## A target minimum direct gap among crystals that contain copper

We have 12 crystals that contain copper and want the one whose minimum direct gap is 1.1 eV, within 0.1 eV. Each candidate gets its own HSE06 calculation in the unnamed plane-wave code, one after another. Here is the volume per atom for each candidate, taken from earlier calculations:

```
candidate     structure  volume per atom (Å³)
CaCu2Se2          P-3m1                19.930
ZnCu2SiS4        Pmn2_1                18.323
In2Cu2Te3S           C2                28.073
Ga2CuPS2          I-4m2                19.462
Ga3CuP2Te2        P-4m2                23.754
Cu2SiS3          Cmc2_1                17.857
MgCu2SiSe2S2       Fmm2                20.491
SrCuSeF          P4/nmm                18.416
AlCu2BS4            I-4                16.362
ZnAlCuSe3            Cm                22.380
ScCuSe2           I-42d                24.675
ZnCu2GeSe4        I-42m                22.109
```

What guides the choice is a trend in earlier results for crystals that contain copper: where the volume per atom is larger, the minimum direct gap is mostly smaller. The first candidate is Cu2SiS3, with a minimum direct gap of 2.7 eV. The result is too high, so a crystal with a larger volume per atom comes next: Ga3CuP2Te2, with a volume per atom of 23.754 Å³. It gives 1.1 eV. So this is the crystal we were looking for.